I want the energy above the undeformed crystal of Pt (fcc) to come to 4.1 meV/atom, within 0.8 meV/atom, and I search for the biaxial strain in the plane normal to [111] that achieves this with r2SCAN calculations in the unnamed code. Runs are available at +0.42, +0.83, +1.25, +1.67, +2.08 and +2.5 % and at no other setting.

My first run, at +0.42 %, gives 0.5 meV/atom. The value so far is too low. Since the energy rises as the crystal is deformed further, I know which side to search on, and I try +1.67 % next. It gives 7.9 meV/atom. The runs at +0.42 % and +1.67 % lie on either side of the target. I pick +1.25 % between them and get 4.5 meV/atom. The result lies within the tolerance, so I am done after three runs.